A crystal with a target elastic constant C44 from a set of crystals of space group I-42d

Among 12 crystals of space group I-42d, we search for one with an elastic constant C44 of 11.83 GPa, within 2.00 GPa. Candidates are calculated one at a time with PET-OMat-S in UPET.

The volume per atom of each candidate is known from earlier calculations:

```
candidate  volume per atom (Å³)
LiGaTe2                    30.8
GaAgTe2                    31.7
ZnGeP2                     20.5
HfSe2                      35.3
CuSiP2                     18.0
AgGaS2                     22.1
ZnSiAs2                    22.2
InCuSe2                    25.4
Lu2GeTe                    36.0
Ga2SnTe                    31.4
SnSe2                      34.6
GaAgSe2                    25.8
```

The choice is guided by earlier results for crystals of space group I-42d: where the volume per atom is larger, the elastic constant C44 is mostly lower.

First, GaAgTe2 is calculated: 21.48 GPa.

The result is too high. Next is HfSe2, whose volume per atom is larger (35.3 Å³), giving 6.23 GPa.

The last two results, joined by a straight line, point to a volume per atom of about 34.0 Å³. The nearest candidate left is SnSe2 (34.6 Å³), which gives 10.54 GPa.

The result is within tolerance, and the search ends with this crystal after three runs.